## Target strain normal to the plane of Si7PbC8 (R3m) and the biaxial strain in the (0001) plane that yields it

For Si7PbC8 (R3m), we vary the biaxial strain in the (0001) plane until the strain normal to the plane matches 0.11 % within 0.02 %. All runs use PET-OMat-S in UPET 0.3.1. The available settings are limited to -1, -0.5, +0.5 and +1 %.

A first run at -1 % gives a value of 0.25 %. We know that a crystal that is stretched in a plane usually gets thinner across it. As the present value is too high, the search continues with +0.5 % and obtains -0.12 %.

The last two runs define a straight line that meets the target at about -0.43 %. We therefore calculate at -0.5 %, the nearest option, which gives 0.12 %. The search therefore ends after three runs, since the result falls within the tolerance.

The table below lists all runs described above in the order in which we performed them.

| strain (%) | normal strain (%) |
|---|---|
| -1 | 0.25 |
| 0.5 | -0.12 |
| -0.5 | 0.12 |